### Screening of crystals that contain phosphorus for a given band gap

Calculations with PBE0-1/3 in VASP were used to find which of 8 crystals that contain phosphorus has a band gap of 3.72 eV, within 0.08 eV. We calculated one candidate at a time. Before these calculations, the structures were relaxed with r2SCAN, which is a different method. The candidates and their known mean atomic mass are listed below.

```
candidate    structure  mean atomic mass (u)
Ga2InAsP2        I-4m2                 65.19
InP        zinc blende                 72.90
P3N5              Imm2                 20.37
Ga7As3P4           R3m                 59.77
Al7As3P4           R3m                 38.40
In7As3P4           R3m                 82.31
Ba3AsPS8          P3m1                 59.57
Ba3P2S8          P-3m1                 56.19
```

Earlier results for crystals that contain phosphorus show that those with a higher mean atomic mass mostly have a smaller band gap. This trend guides the choice of candidates.

The first calculation, for InP, gave 2.53 eV. With the result below the target, we turned to Ba3P2S8, whose mean atomic mass of 56.19 u is lower. It yielded 4.43 eV. A straight line through the last two results puts the target at a mean atomic mass of about 62.43 u. Of the remaining candidates, Ga7As3P4 comes nearest, at 59.77 u, and it gave 3.12 eV. The value was too low. The next candidate, Ba3AsPS8, has a lower mean atomic mass of 59.57 u, and it gave 3.76 eV. It is therefore the crystal that was looked for. The search required four runs.